**Biaxial strain in the (001) plane and the mean nearest-neighbour distance of PbTe (NiAs type)**

The question addressed here is at which biaxial strain in the (001) plane the mean nearest-neighbour distance of PbTe (NiAs type) comes to 3.2162 Å, allowing a deviation of 0.0020 Å. Calculations with PBEsol, run in VASP, are used to answer it. Calculations in this data set can be run only at -4.5, -3, -1.5 and 0 %, and no intermediate settings are available.

The search begins at 0 %, where the result is 3.2424 Å. The result up to here was too high. Given that stretching a crystal usually moves its atoms apart, the appropriate next setting was -3 %, and it gave 3.2160 Å. This is within the tolerance of the target, so the search ended here after two runs.